**Tuning the volume per atom of ZrTi2MoSi8 (C222) through the strain along [001] under uniaxial stress**

We want to find the strain along [001] under uniaxial stress at which the volume per atom of ZrTi2MoSi8 (C222) reaches 14.498 Å³, within 0.020 Å³. To answer this, we run PBE calculations in VASP. Calculations can be run only at the settings -3.6, -2.4, -1.2 and 0 %.

The first run, at 0 %, gives 14.617 Å³. The result is too high. Physics helps with the next choice here: stretching a crystal usually gives it more volume. Following this, we move to -2.4 %, which gives 14.380 Å³. A straight line through the last two runs reaches the target at about -1.2 %. The nearest setting available is -1.2 %, which gives 14.497 Å³. That lies close enough to the target of 14.498 Å³, and the search is complete after three runs.